The search ran over 9 crystals that contain lutetium, looking for a refractive index of 2.030 within 0.010. Candidates were calculated one after another with PBEsol in VASP. Earlier calculations had already given us the minimum direct gap of all the candidates. They are listed here.

| candidate | structure | minimum direct gap (eV) |
|---|---|---|
| LuTaO4 | I4_1/amd | 4.23 |
| LuVO4 | I4_1/amd | 2.86 |
| LuYAl2O6 | R3 | 4.22 |
| LuVO4 | I4_1/a | 2.51 |
| LuAgS2 | R-3m | 2.13 |
| LuTaO4 | Cmmm | 2.63 |
| LuF3 | ReO3 type | 6.10 |
| LuTaO4 | C2/c | 4.01 |
| LuNbO4 | I4_1/amd | 4.03 |

Earlier results for crystals that contain lutetium showed that those with a larger minimum direct gap mostly had a lower refractive index. We used that to guide the choice.

The first candidate was LuF3, and its refractive index came out as 1.425.

With the result below the target, we chose LuTaO4 (I4_1/amd), which had a smaller minimum direct gap at 4.23 eV, and got 1.998.

Going by a straight line through the two latest results, we wanted a minimum direct gap near 4.13 eV. That pointed to LuYAl2O6, with 4.22 eV, which gave 1.998.

It was too low, so we went for a crystal with a smaller minimum direct gap. That was LuNbO4, at 4.03 eV, and it came out at 2.032.

So this was the crystal we had been looking for.